## Picking a crystal by maximum zone-centre phonon frequency without LO shift from crystals that contain nickel

Among 16 crystals that contain nickel, I want the one whose maximum zone-centre phonon frequency without LO shift comes to 337.4 cm⁻¹ within 10.0 cm⁻¹. The maximum zone-centre phonon frequency without LO shift is calculated with r2SCAN in the unnamed plane-wave code, candidate by candidate. The volume per atom of every candidate is known from earlier calculations. I list them here.

| candidate | structure | volume per atom (Å³) |
|---|---|---|
| NiAs | NiAs type | 14.095 |
| Ti2Ni3S2 | R-3m | 13.425 |
| GaNi4Ge3 | Im-3m | 12.404 |
| FeNi2 | I4/mmm | 10.946 |
| ZnNi | CsCl type | 11.562 |
| Ni3Si | Cu3Au type | 10.395 |
| CoNiSn2 | P4/mmm | 15.304 |
| Al4Ni3Rh | P4/mmm | 12.163 |
| BeNi | CsCl type | 8.669 |
| AlNi4Ge3 | Im-3m | 12.250 |
| BaNi3O4 | Cmmm | 14.615 |
| TiNiWMo | F-43m | 14.504 |
| In3Ni2 | P-3m1 | 17.601 |
| NiAgAu2 | F-43m | 15.816 |
| ThNi2 | P6/mmm | 18.111 |
| NiS | NiAs type | 13.165 |

For crystals that contain nickel, earlier results suggest that the maximum zone-centre phonon frequency without LO shift is mostly lower where the volume per atom is larger. I pick candidates on that basis.

For FeNi2, the first candidate, the maximum zone-centre phonon frequency without LO shift is 289.2 cm⁻¹. Below target, so I go to Ni3Si, with a smaller volume per atom of 10.395 Å³, and get 338.1 cm⁻¹. This is the crystal sought. Search finished after two runs.